### Identification of a crystal with a prescribed bulk modulus among crystals that contain aluminium

A bulk modulus of 209.17 GPa, within 6.00 GPa, is sought among 9 crystals that contain aluminium. For this purpose, the candidates are calculated individually with UPET at the PET-OMAD-S+D3(BJ) level.

The volume per atom of each candidate, known from earlier calculations, is listed in the following table.

```
candidate    structure  volume per atom (Å³)
Al2GaIn2As5        R3m                  24.2
AlGaB2P4         P-42m                  15.2
Al3InSb2As2       Fmm2                  26.3
ScAlGa2N4           Pm                  11.6
Y2Al5InN8         R-3m                  10.1
YSc2AlN4          Cccm                  11.1
AlIO              Pmmn                  18.1
AlB5P6           P-6m2                  16.4
Al2In5As6N        Imm2                  23.8
```

Among crystals that contain aluminium, earlier results indicate that the bulk modulus is mostly lower where the volume per atom is larger. This trend was used in selecting candidates.

The first candidate is Al2In5As6N, for which a bulk modulus of 70.14 GPa is obtained.

This result is too low, so a crystal with a smaller volume per atom is taken next: ScAlGa2N4, with a volume per atom of 11.6 Å³. It gives 177.52 GPa.

As the value falls short of the target, a candidate with a smaller volume per atom is chosen, namely Y2Al5InN8 (10.1 Å³), which yields 213.17 GPa.

This is within the tolerance of the target, 209.17 GPa, and this crystal is therefore identified as the one sought. The search ended after three runs.